To establish the strain along [100] under uniaxial stress at which the uniaxial stress of ZrHfO4 (Pmmn) equaled 2.9 GPa to within 0.3 GPa, a series of SevenNet-l3i5 calculations was run in SevenNet. Only the settings -1.6, -0.8, +0.8 and +1.6 % were available for the calculations.

We started at −1.6 % and obtained −3.2 GPa. It is known that more stretching needs more tensile stress. As the current value was too low, +0.8 % was tried next and yielded 1.5 GPa. A linear estimate based on the last two runs gave about +1.51 %, and the next calculation was made at the nearest setting, +1.6 %. It gave 3.0 GPa. With this value within the tolerance, the search ended.